**MnFe2 (C2/m): choosing the strain along [001] under uniaxial stress to reach a given volume per atom**

This section determines the strain along [001] under uniaxial stress at which MnFe2 (C2/m) has a volume per atom of 10.58 Å³, to within 0.01 Å³, using MACE-MPA-0 calculations in MACE. I could run the calculations only at the following settings: -1.2, 0, +1.2 and +2.4 %.

My first calculation was made at +2.4 % and gave 10.84 Å³. It is known that stretching a crystal usually gives it more volume. Because the current value was too high, this pointed to 0 % as the next setting, and the run there gave 10.66 Å³. A linear estimate from the last two results puts the target near -1.1 %. I used the closest available setting, -1.2 %, which gave 10.58 Å³. This falls within the tolerance, and the search was complete.